## A search among crystals of space group I-4 for a given formation energy

The question is which of 13 crystals of space group I-4 has a formation energy of -2.1484 eV/atom, within 0.1000 eV/atom. The formation energy is calculated with PBEsol in the unnamed plane-wave code, one candidate at a time.

The volume per atom of each candidate, known from earlier calculations, is listed below.

\begin{tabular}{lr}
\hline
candidate & volume per atom (Å³) \\
\hline
GaAg2BS4 & 18.254 \\
CuAuRe2O8 & 13.064 \\
GaAuSnS4 & 22.888 \\
Al4SeC2S & 15.784 \\
HfGe2SnO8 & 10.345 \\
LiGeBO4 & 10.023 \\
Mg2SiSnN4 & 12.209 \\
SrHfTiPbO6 & 12.750 \\
GaAgSiSe4 & 24.564 \\
Hf2NbVO8 & 10.591 \\
AlGaS5 & 20.061 \\
Hf2NbAlO8 & 10.429 \\
AlAgSiSe4 & 23.712 \\
\hline
\end{tabular}

Among crystals of space group I-4, a larger volume per atom has mostly come with a higher formation energy in earlier results, which guides the selection.

The search starts with CuAuRe2O8, which gives -1.0890 eV/atom.

Too high. Moving to a smaller volume per atom, the next candidate is LiGeBO4 (10.023 Å³), which gives -2.1648 eV/atom.

With this value inside the tolerance, the search is complete after two runs.